Calculations with PET-OMat-S+D3(BJ) in UPET 0.3.1 were used to locate the share of In replaced by Al at which the mean nearest-neighbour distance of GaIn2As3 (Cc) came to 2.4681 Å, within 0.0040 Å. Only the settings 0, 25, 50, 75 and 100 % were available for the calculations.

A first calculation was performed at 100 % and yielded 2.4548 Å. An extreme setting was used first, and its result was too low. This left settings on one side only. Of these, 50 % was calculated next, with a result of 2.4824 Å. A linear estimate based on the last two runs gave about 76 %, and the next calculation was made at the nearest setting, 75 %. It gave 2.4656 Å. The target of 2.4681 Å was thus met within the tolerance, and no further runs were made.

The following table records every run described above, in chronological order.

```
share replaced (%),mean nearest-neighbour distance (Å)
100,2.4548
50,2.4824
75,2.4656
```